For CdPSe3 (single layer), the biaxial strain in its plane is changed until the film height is 3.514 Å, within 0.004 Å. All runs are done with PBEsol in VASP 6.6.1. Only the values 0, +1, +2 and +4 % can be sampled in the calculations.

The search begins at 0 %, which gives 3.535 Å.

Run one used the outermost setting, and the value came out too high. The remaining settings are all on one side. The search moved to +2 %. This run gave 3.493 Å.

The last two runs, joined by a straight line, point to about +1.0 %. At +1 %, the nearest available setting, the result is 3.513 Å.

This value is close enough to the target. The search is complete after three runs.